This section searches for the strain along the line at right angles to a shortest lattice vector under uniaxial stress that gives WMoS4 (single layer) a minimum direct gap of 1.696 eV, within 0.010 eV, using PBEsol in VASP. Calculations are available only at the following settings: 0, +1.5, +3 and +6 %.

At 0 %, the first calculation gives 1.819 eV.
The first run used the setting at one end of the available range, and its result was too high. That leaves only the settings on one side, so the workflow moves on to +3 %, which gives 1.691 eV.
That is close enough to 1.696 eV to fall within the tolerance, and the search stops after two runs.